The question here is which biaxial strain in the (010) plane gives CuBiO2 (Immm) a mean nearest-neighbour distance of 1.8974 Å, within 0.0007 Å, and we settled it with PET-MAD-S 1.6 calculations in UPET 0.3.1. Calculations are available only at -2.25, -1.5, -0.75 and 0 %, so the answer is limited to these settings.

The search began at -1.5 %, where the value is 1.9025 Å. Given that stretching a crystal usually moves its atoms apart, a value that is too high points toward -2.25 %, and the run there gave 1.8974 Å. The target, 1.8974 Å, is thus reached within the tolerance after two runs, and the search ends.